Tuning the volume per atom of Ga3InAs2N2 (Pm) by strain along [010] under uniaxial stress

Ga3InAs2N2 (Pm): which strain along [010] under uniaxial stress gives a volume per atom of 18.324 Å³, to within 0.005 Å³? Calculations with MACE-MPA-0 in MACE should answer this. The available settings are -0.5, 0, +0.5 and +1 %. No runs are possible between or beyond them.

First run at +1 %: 18.430 Å³. As the value is too high and stretching a crystal usually gives it more volume, the search moves to +0.5 %. This gives 18.394 Å³.

Drawing a straight line through the last two points puts the target near -0.47 %. The closest setting on offer is -0.5 %. Result: 18.321 Å³. Result at -0.5 % is 18.321 Å³, which is within tolerance. Stopping here, three runs in all.